## Finding a target net spin moment per atom among films with (100) faces that contain iron

The question was which of 14 films with (100) faces that contain iron had a net spin moment per atom of 2.136 μB, within 0.070 μB. We calculated the net spin moment per atom one candidate at a time, with PBEsol in GPAW 26.7.0.

The density of states near the Fermi level of every candidate was already known from earlier calculations. Here they are.

| candidate | crystal structure | film | DOS within 0.2 eV of the Fermi level (states/eV per atom) |
|---|---|---|---|
| FeNi(100) | Pmmn | 7.5 Å | 1.07 |
| Fe3Ni2(100) | C2/m | 5.7 Å | 1.14 |
| FeP(100) | Pnma | 7.6 Å | 0.79 |
| MnFeGe4(100) | I422 | 8.8 Å | 0.71 |
| FeNi3(100) | Pmmn | 6.0 Å | 1.17 |
| Fe2As(100) | P4/nmm | 3.6 Å | 0.81 |
| FeNi2Pd2Pt(100) | C2 | 4.3 Å | 1.15 |
| ZrFe2Si2(100) | I4/mmm | 7.6 Å | 0.89 |
| InFe2Sb(100) | P2_1 | 5.0 Å | 0.88 |
| MnFe6(100) | C2/m | 8.7 Å | 1.19 |
| Fe3Co2Ni(100) | Cmmm | 5.7 Å | 1.00 |
| CsFe2SiAs(100) | I4mm | 7.3 Å | 0.83 |
| BaFe2S2O(100) | Pmmn | 7.7 Å | 0.54 |
| CaMnFeAs2(100) | I-4m2 | 5.7 Å | 0.72 |

We relied on a trend seen in films with (100) faces that contain iron. Where the density of states near the Fermi level was higher, the net spin moment per atom was mostly larger too. The next candidate was picked on that basis.

1. FeNi3(100) was calculated first. The net spin moment per atom was 1.197 μB.
2. Below the target. A crystal with a higher density of states near the Fermi level was needed. We took MnFe6(100) (1.19 states/eV per atom), which gave 2.146 μB.

The crystal matched the target. We stopped here.